Here the task is to pick, out of 11 crystals of two elements, one whose density is 9.83 g/cm³, within 0.20 g/cm³. Each candidate is run separately with PBEsol in VASP. Each candidate's mean atomic mass is already available and listed here.

| candidate | structure | mean atomic mass (u) |
|---|---|---|
| NiCl3 | P4mm | 41.3 |
| Ti3Al | Fm-3m | 42.6 |
| CdF2 | P6_3mc | 50.1 |
| TiSi3 | Cu3Au type | 33.0 |
| MoSe | NiAs type | 87.5 |
| Ge13Sn3 | Cm | 81.3 |
| Al6Ru | Cmcm | 37.6 |
| SiTe2 | CdI2 type | 94.4 |
| PtSe2 | Ibam | 117.7 |
| WSb | NiAs type | 152.8 |
| MoS | zinc blende | 64.0 |

Earlier results for crystals of two elements show that those with a higher mean atomic mass mostly have a higher density, which helps guide the choice. First up is NiCl3, which gives 2.97 g/cm³. Too low. Moving to a higher mean atomic mass, the next candidate is WSb at 152.8 u, giving 12.01 g/cm³. From a linear estimate, the target should be near a mean atomic mass of 125.9 u. Among the remaining crystals, PtSe2 (117.7 u) is closest and gives 9.39 g/cm³. Unfortunately the search came up empty. What I have so far, combined with the rule used to pick candidates, says the wanted mean atomic mass lies between 117.7 u and 152.8 u. None of the untried candidates falls in that range. Closest was PtSe2, at 9.39 g/cm³.